Crystals with the wurtzite structure: screening by maximum zone-centre phonon frequency without LO shift

Candidates are 12 crystals with the wurtzite structure. Want maximum zone-centre phonon frequency without LO shift at 158.5 cm⁻¹, within 10.0 cm⁻¹. PET-OMat-S in UPET, one at a time.

Each candidate already has a calculated volume per atom. The values are below.

| candidate | volume per atom (Å³) |
|---|---|
| InBi | 40.315 |
| CdSe | 29.895 |
| MgO | 12.206 |
| AlN | 10.633 |
| CuCl | 19.709 |
| MgS | 23.078 |
| InSb | 36.519 |
| AcN | 25.162 |
| SiGe | 21.947 |
| AlP | 20.886 |
| LiF | 10.323 |
| LiBr | 25.576 |

For crystals with the wurtzite structure, a larger volume per atom mostly goes with a lower maximum zone-centre phonon frequency without LO shift. That is from earlier results. We use it to pick the next candidate.

Began with AcN, which gives 398.6 cm⁻¹.

Too high. Next comes InBi, whose volume per atom is larger at 40.315 Å³. Its result is 134.7 cm⁻¹.

Linear estimate for volume per atom: 38.948 Å³. InSb is closest among those left, with 36.519 Å³. Value 162.8 cm⁻¹.

This is the crystal we were looking for. The search ends.